Which of 13 crystals that contain palladium has a shear modulus of 54.05 GPa, within 3.00 GPa? The shear modulus is calculated with MACE-MPA-0 in MACE, one candidate at a time.

The volume per atom of every candidate has been calculated before. These values appear in the table.

| candidate | volume per atom (Å³) |
|---|---|
| Pd3Ru3Si2Ge (P-6) | 14.2 |
| Co5AgPd (P2_1/m) | 12.8 |
| CoNiPd2 (Cm) | 13.4 |
| Pd4Si3Ge (R3) | 14.6 |
| Fe4Co3Pd (Cmmm) | 12.3 |
| CoNi6Pd (Pmm2) | 11.5 |
| Fe3Pd2 (R-3m) | 13.8 |
| In4AuPdSb4 (C222) | 25.9 |
| Mn2Ni3Pd3 (P-4m2) | 13.5 |
| FePdB2 (Imma) | 9.2 |
| Co3Pd (R-3m) | 12.2 |
| Co3PdSi3Ge (R3) | 11.9 |
| MnFe2CoPd8 (Pmm2) | 14.6 |

Earlier results for crystals that contain palladium show that a larger volume per atom mostly goes with a lower shear modulus. This guides the choice among these candidates.

For the first candidate, Pd4Si3Ge, the shear modulus is 16.54 GPa. Since the result is too low, the next choice is FePdB2, with a smaller volume per atom of 9.2 Å³. The calculation gives 54.39 GPa. This crystal meets the target. No further candidates are needed.